# Finding the biaxial strain in the (11-20) plane that gives Al3As2P (P3m1) a chosen volume per atom

Calculations with GFN1-xTB in tblite are used to find the biaxial strain in the (11-20) plane at which Al3As2P (P3m1) has a volume per atom of 21.650 Å³. A deviation of up to 0.020 Å³ is accepted. The available settings are 0, +0.5, +1 and +1.5 %, and no others can be run.

The search starts at +1.5 %. The result is 21.925 Å³.

So far the result is too high. It is known that stretching a crystal usually gives it more volume. This points to +0.5 % as the next setting, which gives 21.638 Å³.

This is within the tolerance, and the search ends after two runs.